## A wanted band gap sought among sheets that contain silver

Calculations with PBEsol in Quantum ESPRESSO are made for one candidate at a time, to find which of 10 sheets that contain silver has a band gap of 1.986 eV within 0.070 eV. Values of the mean nearest-neighbour distance, obtained in earlier calculations, are given for each candidate in the following table.

| candidate | mean nearest-neighbour distance (Å) |
|---|---|
| AgCl | 2.6153 |
| AgI | 2.8591 |
| Ag2IBr | 2.7457 |
| AgC12 | 1.5605 |
| AgBr | 2.7264 |
| NaAgBi2Cl8 | 2.6980 |
| GaAgSeS | 2.4153 |
| Ag2O | 2.2798 |
| AgF2 | 2.0762 |
| GaAgTeSe | 2.5290 |

For sheets that contain silver, a larger mean nearest-neighbour distance has mostly been found together with a larger band gap. The next candidate is chosen on this basis.

A band gap of 0.000 eV is obtained for the first candidate, GaAgTeSe. This is too low, so a crystal with a larger mean nearest-neighbour distance is taken next: AgI, with 2.8591 Å. It gives 2.026 eV. The crystal sought is thus found after two runs.